The question was at which strain along [100] under uniaxial stress the band gap of GaInS3 (Cmc2_1) came to 1.601 eV, within 0.006 eV. This was answered by LDA calculations in GPAW. Before these runs, the structures had been relaxed using r2SCAN+D3(BJ). Runs were possible only at -3, -2, -1 and 0 %.

The series began at 0 %, with a result of 1.548 eV.

The result of the first run, made at an end of the range of settings, was too low. That left only the settings on one side. -1 % was tried next and gave 1.598 eV. This result was close enough to the target of 1.601 eV, within the tolerance, and the search was finished.